# Dependence of the band gap of AlIn3N4 (Pc) on biaxial strain in the (001) plane

Calculations with PBEsol+D3 in SIESTA are used to find the biaxial strain in the (001) plane that gives AlIn3N4 (Pc) a band gap of 0.58 eV, with a tolerance of 0.01 eV. All structures used here had previously been relaxed with r2SCAN. Runs are available at -1, 0, +1 and +2 % and at no intermediate or further settings.

At +2 %, the first calculation gives 0.29 eV. The first run used a setting at one end of the available range, and the result was too low. Only settings on one side are therefore left, and 0 % was run next. It gave 0.52 eV. The direction was right, but a larger step is needed. At -1 %, the result is 0.58 eV. This is within the tolerance, so the search ends after three runs.